## Searching crystals of space group I4/mmm for a target mean nearest-neighbour distance

Here 9 crystals of space group I4/mmm are searched for a mean nearest-neighbour distance of 2.6276 Å, within 0.0300 Å, with one candidate at a time calculated by MACE-MPA-0 in MACE. Listed below is the mean atomic mass of every candidate, which is known in advance.

```
candidate      mean atomic mass (u)
NbAl5Pt2                      77.25
Mo4N3                         60.83
ZrHfTi2N4                     52.68
W2Mo                         154.54
SrMnSn2                       94.99
InCu2                         80.64
Ag3Pd                        107.51
Ta2FeRuPb4O12                 76.98
TmNi2Si2                      68.50
```

For crystals of space group I4/mmm, earlier results indicate that the mean nearest-neighbour distance is mostly larger where the mean atomic mass is higher. The search uses this as a guide.

The first candidate is SrMnSn2, and its mean nearest-neighbour distance comes out as 3.0023 Å. Next, because the value is too high, comes Mo4N3, whose mean atomic mass of 60.83 u is lower. Its result is 2.1439 Å. Linear estimation from the last two results suggests a mean atomic mass of about 80.08 u. Nearest among those left is InCu2, with 80.64 u, which gives 2.6397 Å. Since this is within the tolerance of the target value, this crystal is the one that was looked for, found after three runs.